We ask at which share of Ag replaced by K the density of AgBr (rock salt) reaches 2.873 g/cm³, within 0.200 g/cm³, and answer with PET-OMAD-S calculations in UPET 0.3.1. Here the calculation accepts only a few settings, namely 0, 25, 50, 75 and 100 %.

We begin at 25 %, which gives 5.633 g/cm³. The value lies above the target. A single run gives no direction, so we add a second run at 0 %, which gives 6.820 g/cm³. We fit a straight line to the last two runs and read off about 83 %. The run at 75 %, nearest to that, gives 3.617 g/cm³. If we draw a straight line through the last two results, it hits the target near 92 %. At 100 %, the nearest setting, we obtain 2.814 g/cm³. The result matches 2.873 g/cm³ within the tolerance, which ends the search.